The question was which of 8 crystals of space group P6/mmm that contain germanium had a bulk modulus of 95 GPa, within 2 GPa. The bulk modulus was calculated with PET-OMat-S in UPET 0.3.1, one candidate at a time.

For each candidate, the mean nearest-neighbour distance was available from previous calculations, as the table shows.

| candidate | mean nearest-neighbour distance (Å) |
|---|---|
| FeNiGe2 | 2.469 |
| La2Zn3Ni4Ge3 | 2.630 |
| Fe3Ge2Pb | 2.517 |
| VCo6Ge6 | 2.436 |
| LaPd2Ge3 | 2.784 |
| YCo6Ge6 | 2.465 |
| HfMn6Ge2Sn4 | 2.621 |
| La2Zn3Pd4Ge3 | 2.757 |

For crystals of space group P6/mmm that contain germanium, earlier work had found that the bulk modulus tended to be lower when the mean nearest-neighbour distance was larger. This served as a guide in choosing candidates.

The first candidate was La2Zn3Pd4Ge3, whose bulk modulus came out at 90 GPa. The value lay below the target. The next candidate therefore had a smaller mean nearest-neighbour distance: La2Zn3Ni4Ge3, with 2.630 Å, which gave 95 GPa. This crystal was therefore the one sought, and the search ended after two runs.